The question is which pressure brings the lattice parameter a of MgAu (CsCl type) to 3.223 Å, within 0.006 Å. Calculations with PBE in SIESTA 5.4.2 answer it. The set of possible settings is limited to 0, 4, 8 and 12 GPa.

The search starts at 0 GPa. The result is 3.307 Å. The value so far is too high. It is known that pressure usually shortens the lattice parameters. This points to 4 GPa. The run there gave 3.262 Å.

A straight line through the last two results points to roughly 7.5 GPa. The next run uses 8 GPa, the nearest setting. It yields 3.222 Å. This meets the target of 3.223 Å within the tolerance. The search stops after three runs.